BiSbTe3 (single layer): the biaxial strain in its plane needed for a wanted mean nearest-neighbour distance

The aim is to find the biaxial strain in its plane at which BiSbTe3 (single layer) has a mean nearest-neighbour distance of 3.12 Å, to within 0.01 Å. I use PBE+D3 in CP2K. Available settings: 0, +1.5, +3 and +6 %. Calculations at other settings are not possible.

The first run, at 0 %, gives 3.09 Å. Result so far: too low. It is known that stretching a crystal usually moves its atoms apart, which points to +3 %. That run gives 3.12 Å. This meets the target within the tolerance, which ends the search after two runs.